# Biaxial strain in the (001) plane as a handle on the minimum direct gap of Li4VInO6 (Cm)

We look for the biaxial strain in the (001) plane at which Li4VInO6 (Cm) has a minimum direct gap of 2.625 eV, within 0.005 eV, using PBEsol in Quantum ESPRESSO 7.5. We can run the calculations at -1, -0.5, 0, +0.5 and +1 %, and at no other settings.

Our first run is at +0.5 %. It yields 2.651 eV. The result lies too high. A single run shows no direction, so we add one at +1 %, giving 2.673 eV.

A straight line through the last two runs reaches the target at about -0.09 %. The nearest available setting is 0 %, which gives 2.625 eV. This meets the target of 2.625 eV within the tolerance, so no further runs are needed. In total the search took three runs.